# Which of the indium-doped crystals has the substitution energy we want

Which of these 14 indium-doped crystals has a substitution energy of 1.03 eV, give or take 0.10 eV? We go through them one by one, computing the substitution energy with PBEsol in VASP. To start with, this is the distance to the site's neighbours of each candidate from earlier calculations:

```
candidate	crystal structure	defect	mean distance to neighbours (Å)
Mg2Pt3O8	R-3m	In-doped, cell of 26 atoms	2.236
Al2Pt	antifluorite	In-doped, cell of 24 atoms	2.652
WMoN2	P3m1	In-doped, cell of 36 atoms	2.371
Ge2Sb2Te5	Cm	In-doped, cell of 36 atoms	3.036
CoNiSi4	P4/mmm	In-doped, −1% biaxial strain in the (001) plane, cell of 24 atoms	2.433
AlGa3O6	R3	In-doped, cell of 40 atoms	2.127
Ga6As5P	P3m1	In-doped, cell of 36 atoms	2.564
MgZnSiO4	I2_12_12_1	In-doped, cell of 28 atoms	2.182
NbMoN2	P-3m1	In-doped, cell of 32 atoms	2.318
ZrAl2	P6_3/mmc	In-doped, cell of 36 atoms	2.709
Ag2SnPbSe4	I-4	In-doped, cell of 32 atoms	2.606
TiAl	P4/mmm	In-doped, cell of 32 atoms	2.880
AlGaB2N4	Cm	In-doped, cell of 32 atoms	2.014
GeO2	P4_2/mnm	In-doped, cell of 24 atoms	2.082
```

What guides the choice is a trend in earlier results for indium-doped crystals: where the distance to the site's neighbours is larger, the substitution energy is mostly lower. First up is In-doped Ag2SnPbSe4, which gives −0.21 eV. Since that is too low, In-doped NbMoN2, with a smaller distance to the site's neighbours of 2.318 Å, is next. Result: 2.10 eV. Drawing a straight line through the last two points, the target should sit near a distance to the site's neighbours of 2.451 Å. The closest remaining candidate is In-doped CoNiSi4, at 2.433 Å, which gives 1.93 eV. We're above the target, so we pick In-doped Ga6As5P, whose distance to the site's neighbours of 2.564 Å is larger. That gives 0.25 eV. We were aiming for 1.03 eV, and combining everything computed so far with the rule we searched by, the wanted crystal should have a distance to the site's neighbours between 2.433 Å and 2.564 Å. The trouble is that no untried candidate lies in that range. Across four runs, the closest value was 0.25 eV, for In-doped Ga6As5P.